**Screening crystals that contain nitrogen for a target minimum direct gap**

Which of 12 crystals that contain nitrogen has a minimum direct gap of 0.60 eV, within 0.10 eV? We calculated the minimum direct gap with revPBE in SIESTA, one candidate at a time. These calculations were performed on structures relaxed earlier with PBEsol.

Below, each candidate is listed together with its known mean atomic mass.

```
candidate  structure  mean atomic mass (u)
Si2N2O        Cmc2_1                  20.0
Sc3Al2N5      I4/mmm                  25.9
YScInN3         P3m1                  48.5
Ge3Sn3N8        R-3m                  49.0
Si5GeN8          I-4                  23.2
ZnGeN2        Pna2_1                  41.5
YSc2AlN4       I-4m2                  32.7
Ge3N4         P6_3/m                  39.1
YSc4In3N8         Pm                  45.3
ScAl4InN6         Cm                  29.3
GaAl3N4         P3m1                  25.8
Si4GePbN8      F-43m                  36.0
```

Earlier results for crystals that contain nitrogen show that those with a higher mean atomic mass mostly have a smaller minimum direct gap. This trend was used to guide the choice among the candidates. The calculation for YScInN3, taken first, gives 2.08 eV. With the value above the target, the search moved to Ge3Sn3N8, a crystal with a higher mean atomic mass (49.0 u), which gives 0.58 eV. This crystal thus satisfies the target of 0.60 eV within the tolerance and is the one sought.